Among 13 crystals that contain nitrogen, the aim is to find one with a minimum direct gap of 0.55 eV, within 0.10 eV. The minimum direct gap is calculated with PBE+D3 in GPAW, one candidate at a time. The geometries used here come from an earlier relaxation with PBEsol.

For each candidate the mean atomic mass is known in advance, as listed below.

| candidate | mean atomic mass (u) |
|---|---|
| Ge3N2O3 (Cmc2_1) | 36.7 |
| GaInN2 (Pmc2_1) | 53.1 |
| Ga2InN3 (Cm) | 49.4 |
| CsLiSnN2 (P-4m2) | 57.3 |
| Al3PN2 (Cmc2_1) | 23.3 |
| Si3Ge3N8 (Pm) | 29.6 |
| Mg4PNCl2 (I-4m2) | 26.6 |
| Mg4SbNCl2 (I-4m2) | 38.0 |
| InAlN2 (Cm) | 42.5 |
| GaAlN2 (P3m1) | 31.2 |
| Sn3N4 (P31c) | 58.9 |
| MgGeN2 (P3m1) | 31.2 |
| Si2N2O (Cmc2_1) | 20.0 |

For crystals that contain nitrogen, the minimum direct gap has mostly decreased as the mean atomic mass increased in earlier results. The choice of the next candidate follows this pattern. For the first candidate, Ge3N2O3, the minimum direct gap is 1.37 eV. This result is too high. A crystal with a higher mean atomic mass is taken next. This is InAlN2, with a mean atomic mass of 42.5 u, and it gives 1.16 eV. Since the result is too high, a candidate with a higher mean atomic mass is chosen. Ga2InN3 has a mean atomic mass of 49.4 u and gives 0.73 eV. The last two results define a straight line that meets the target at a mean atomic mass near 52.3 u. The candidate GaInN2, with 53.1 u, comes closest. The calculation gives 0.57 eV. The candidate GaInN2 gives 0.57 eV and so meets the target of 0.55 eV. In all, four runs were made.